Selecting a crystal by mean nearest-neighbour distance from crystals that contain rubidium

The task is to find, among 16 crystals that contain rubidium, one with a mean nearest-neighbour distance of 2.31 Å within 0.05 Å. Candidates are calculated one by one with PET-MAD-S 1.6 in UPET 0.3.1.

Known values of the mean atomic mass for all candidates:

```
candidate                  mean atomic mass (u)
Rb2SnI4BrCl (I4mm)                          101
CsRbSn2Pb2O7 (P3)                            76
RbMgInP2 (P-4m2)                             57
RbK2BiCl6 (Fm-3m)                            59
RbPbI3 (cubic perovskite)                   135
RbK5S6 (Amm2)                                39
CsRbInAgBr6 (F-43m)                          92
RbHfAgTe3 (P2_1/m)                          126
RbWAs2F (P4/mmm)                             88
Rb4PCl (P-6m2)                               68
Rb2WCl6 (Fm-3m)                              63
Rb2AgPdF6 (Fm-3m)                            50
CsRbZrF6 (P-3m1)                             47
RbNbO3 (P4mm)                                45
CsRbPdCl6 (F-43m)                            60
Rb2KAu3Sb2 (R-3m)                           131
```

Among crystals that contain rubidium, a higher mean atomic mass has mostly gone with a larger mean nearest-neighbour distance in earlier results, and the search uses this as a guide.

Starting with RbPbI3, the result is 3.42 Å. To lower the result, a crystal with a lower mean atomic mass is taken: Rb2AgPdF6 (50 u). Its result is 2.28 Å. Its result meets the target of 2.31 Å within the tolerance, and the search among the crystals ends.